**Finding the share of Au replaced by Ag that gives AuSn (NiAs type) a desired density**

At which share of Au replaced by Ag does the density of AuSn (NiAs type) come to 10.793 g/cm³, within a tolerance of 0.200 g/cm³? To answer this, a series of r2SCAN calculations was run in VASP 6.6.1. Calculations are available only at 0, 37.5, 50, 75 and 100 %, so the answer can be given only in terms of these settings.

The search begins at 37.5 %, where the calculation yields 10.164 g/cm³. The result falls short of the target, and because one run gives no indication of direction, a second run at 75 % is needed. It returns 8.940 g/cm³. A linear estimate from the two latest runs gives about 18 % for the target, and the nearest available setting, 0 %, produces 11.373 g/cm³. The search ends without a setting that meets the tolerance. The target of 10.793 g/cm³ lies between the results at the neighbouring settings 0 % and 37.5 %, yet neither comes close enough, the nearer being 0 % with 11.373 g/cm³. A straight line between the two results would reach the target at about 18 %.